Which of 10 films that contain palladium has a work function of 6.24 eV, within 0.05 eV, is determined by calculating the work function for one candidate at a time with PBEsol in VASP 6.6.1. Values of mean nearest-neighbour distance from earlier calculations are available for all candidates. They are given below.

| candidate | crystal structure | film | mean nearest-neighbour distance (Å) |
|---|---|---|---|
| LiPd(110) | CsCl type | 6.2 Å | 2.50 |
| PdSi(001) | Pnma | 9.1 Å | 2.42 |
| CoNiPd(11-20) | P3m1 | 3.9 Å | 2.37 |
| PdIr5(10-10) | P-3m1 | 9.4 Å | 2.63 |
| AgPd2Sn2(11-20) | P3m1 | 6.7 Å | 2.68 |
| NiPdGe(100) | P4/nmm | 9.0 Å | 2.38 |
| Ag3Pd(11-20) | P-6m2 | 5.6 Å | 2.72 |
| AuPdSn8(010) | C222 | 5.8 Å | 2.75 |
| PdPtTe2(11-20) | P-3m1 | 10.5 Å | 2.68 |
| CdPdO3(010) | Cc | 21.3 Å | 1.96 |

Earlier results for films that contain palladium show that those with a larger mean nearest-neighbour distance mostly have a smaller work function. For films that contain palladium, this is used to guide the choice.

The first candidate is CoNiPd(11-20), with a calculated work function of 4.69 eV.

As the last value lies below the target, CdPdO3(010), with a smaller mean nearest-neighbour distance of 1.96 Å, follows. It yields 6.22 eV.

The crystal sought is thereby found, and no further candidates are examined.